**Search among crystals with the Heusler structure that contain tin by Fermi velocity**

Among 11 crystals with the Heusler structure that contain tin, a crystal with a Fermi velocity of 6.5 ×10⁵ m/s within 0.3 ×10⁵ m/s is sought. The Fermi velocity is calculated for one candidate at a time, with PBE in SIESTA.

The mean nearest-neighbour distance of each candidate is known from earlier calculations and is listed below.

```
candidate  mean nearest-neighbour distance (Å)
AuPt2Sn                                  2.847
CuAg2Sn                                  2.873
Li2CdSn                                  2.902
Ni2AgSn                                  2.677
VCo2Sn                                   2.607
TiCo2Sn                                  2.646
LiNi2Sn                                  2.615
Ni2CuSn                                  2.605
Ni2PdSn                                  2.645
MnNi2Sn                                  2.625
Ag2PdSn                                  2.892
```

For crystals with the Heusler structure that contain tin, earlier results indicate that the Fermi velocity is mostly higher where the mean nearest-neighbour distance is larger. Candidates are chosen accordingly.

The Fermi velocity of TiCo2Sn, taken first, comes out as 3.2 ×10⁵ m/s. As the last value lies below the target, AuPt2Sn, with a larger mean nearest-neighbour distance of 2.847 Å, follows. It yields 8.6 ×10⁵ m/s. As the last value lies above the target, Ni2AgSn, with a smaller mean nearest-neighbour distance of 2.677 Å, follows. It yields 5.8 ×10⁵ m/s. For the target of 6.5 ×10⁵ m/s, the mean nearest-neighbour distance of the wanted crystal is placed between 2.677 Å and 2.847 Å by the results so far and the search rule. No remaining candidate was found in this range. Of the three runs made, the closest result was given by Ni2AgSn, at 5.8 ×10⁵ m/s.